**Locating a crystal with a set formation energy among crystals of space group P3m1 that contain nitrogen**

Sought: one of 11 crystals of space group P3m1 that contain nitrogen with a formation energy of -0.2839 eV/atom, within 0.0500 eV/atom. Candidates are calculated one at a time with PBEsol in the unnamed plane-wave code.

The table gives the volume per atom of every candidate from earlier calculations.

```
candidate  volume per atom (Å³)
NbMo3CN3                  10.11
B4PN3                      7.13
GaIn5N6                   14.80
In4PN3                    17.61
TaMo3CN3                  12.13
TiMo3CN3                   9.81
Al4PN3                    12.48
HfNbAlN3                  10.23
HfTiNbN3                  10.43
TaNb3CN3                  13.04
ZrMo3CN3                  10.43
```

Within crystals of space group P3m1 that contain nitrogen, earlier results show volume per atom and formation energy mostly rising together, a larger volume per atom with a higher formation energy. This guides the search.

The first candidate is NbMo3CN3, with a formation energy of -0.6808 eV/atom. The value lies below the target, so TaMo3CN3 is chosen for its larger volume per atom, 12.13 Å³. It yields -0.2502 eV/atom. This meets the target within the tolerance, so the search ends here with this crystal.